The search covers 8 crystals of space group Pnnm, of which one with a band gap of 1.11 eV, to within 0.04 eV, is required. Each candidate is calculated individually with PBE in Quantum ESPRESSO.

The table below lists the formation energy of each candidate, taken from earlier calculations.

```
candidate	formation energy (eV/atom)
CuAgSn2	0.029
PtGe2	-0.341
RuP2	-0.634
La4Se3N2	-1.841
InS	-0.520
Ag3Pd	-0.041
InSe	-0.477
InTe	-0.276
```

Previous results for crystals of space group Pnnm indicate that the band gap is mostly smaller where the formation energy is higher. This relation informs the selection. The first calculation, for RuP2, gives a band gap of 0.49 eV. Being too low, this value points to a crystal with a lower formation energy. La4Se3N2, with -1.841 eV/atom, is calculated next and gives 1.12 eV. La4Se3N2 meets the target with 1.12 eV.